Identifying a crystal with the required minimum direct gap from among crystals that contain aluminium

This memo sets out a search among 11 crystals that contain aluminium for a minimum direct gap of 1.00 eV within 0.07 eV, calculating one candidate at a time with LDA in GPAW. The geometries used here are those obtained from an earlier relaxation with PBE+D3(BJ). Known values of mean atomic mass for the candidates are as follows.

| candidate | mean atomic mass (u) |
|---|---|
| AlPS4 (I222) | 31.03 |
| AlAuCl4 (C2/m) | 60.96 |
| AlGa4In3Se8 (P3m1) | 80.13 |
| AlGa2B3N6 (Amm2) | 23.57 |
| Al3Ga5S8 (P3m1) | 42.88 |
| AlGa2InSe4 (P3m1) | 74.64 |
| NbAlBr2N2 (Pm) | 51.28 |
| AlB3P4 (Imm2) | 22.91 |
| Al3Ga5Se8 (P3m1) | 66.33 |
| Al3Ga5Te8 (P3m1) | 90.65 |
| Al2TeSe (R3m) | 65.13 |

Earlier results for crystals that contain aluminium show that those with a higher mean atomic mass mostly have a smaller minimum direct gap. This guides the choice of candidates.

First candidate: AlGa4In3Se8, giving a minimum direct gap of 0.43 eV. Next comes Al2TeSe, chosen for its lower mean atomic mass of 65.13 u because the last result was too low, and it yields 1.12 eV. The last two results, joined by a straight line, point to a mean atomic mass of about 67.74 u. Al3Ga5Se8, with 66.33 u, is the closest remaining candidate and gives 1.03 eV. This is the crystal sought, and the search ends after three runs.